**Target formation energy: a search among crystals of space group P-62m**

The question is which of 9 crystals of space group P-62m has a formation energy of -1.037 eV/atom, within 0.020 eV/atom. We calculate the formation energy one candidate at a time with rev-vdW-DF2 in VASP. For reference, the known values of mean atomic mass are:

| candidate | mean atomic mass (u) |
|---|---|
| AlB5N6 | 13.76 |
| InB5N6 | 21.08 |
| NbW2Mo3Se6S6 | 78.59 |
| Al5BN6 | 19.15 |
| B6AsN5 | 17.48 |
| GaB5N6 | 17.32 |
| GaBN2 | 27.14 |
| Mo6As5P | 81.77 |
| ScB5N6 | 15.25 |

The choice is guided by earlier results for crystals of space group P-62m, where a higher mean atomic mass usually came with a higher formation energy. First up is B6AsN5, with a formation energy of -0.721 eV/atom. Since the value is too high, we try AlB5N6, which has a lower mean atomic mass of 13.76 u. Result: -1.168 eV/atom. The result is below target, so a higher mean atomic mass is called for. GaB5N6 has 17.32 u and comes out at -1.025 eV/atom. This is the crystal we were looking for, so the search stops after three runs.